The question is which of 10 crystals of four elements has a formation energy of -1.215 eV/atom, within 0.060 eV/atom. The formation energy is calculated for one candidate at a time with PBEsol in VASP 6.6.1.

The following table lists the previously calculated volume per atom of each candidate.

| candidate | structure | volume per atom (Å³) |
|---|---|---|
| Rb2KAu3Sb2 | R-3m | 31.613 |
| V2PNO | P2/m | 14.473 |
| Mg3ZnSe2S2 | P3m1 | 23.376 |
| La2Zn6SiPb3 | P-6m2 | 21.959 |
| ScVPb2O6 | P4/mmm | 12.448 |
| Ga3In2SbAs4 | I-4m2 | 25.973 |
| MgCdCo2O4 | R3m | 12.303 |
| Sc2Al2InN5 | C2/m | 10.382 |
| Hf2TaNbGe4 | Pmmm | 17.253 |
| Sc9AlIn2N12 | C2/m | 11.199 |

Among crystals of four elements, volume per atom and formation energy mostly rise together according to earlier results. This trend was used to pick the next candidate.

A first calculation for Mg3ZnSe2S2 yields -1.136 eV/atom. To bring the result down, La2Zn6SiPb3 was tried, having a smaller volume per atom of 21.959 Å³. It gives -0.042 eV/atom. Contrary to the rule of thumb, La2Zn6SiPb3 moved the result away from the target. Volume per atom alone does not decide the outcome, and the search goes on. As the result is above the target, Sc2Al2InN5 was chosen next for its smaller volume per atom (10.382 Å³). This gives -1.245 eV/atom. This is therefore the crystal that was being looked for, with the target of -1.215 eV/atom met within tolerance.